Finding the share of Ir replaced by Pd that gives Co3Ir (P-6m2) a chosen density of states near the Fermi level

For Co3Ir (P-6m2), we search for the share of Ir replaced by Pd that brings the density of states near the Fermi level to 1.061 states/eV per atom, allowing a deviation of 0.008 states/eV per atom. All runs use PBEsol in VASP 6.6.1. Only the following settings are available for runs: 0, 25, 50, 75 and 100 %.

The first run, at 0 %, gives 1.149 states/eV per atom. The result at the extreme setting exceeds the target, which leaves settings on a single side. Of these, 50 % is the next to run, and it returns 1.061 states/eV per atom. That is within the tolerance, and the search is complete.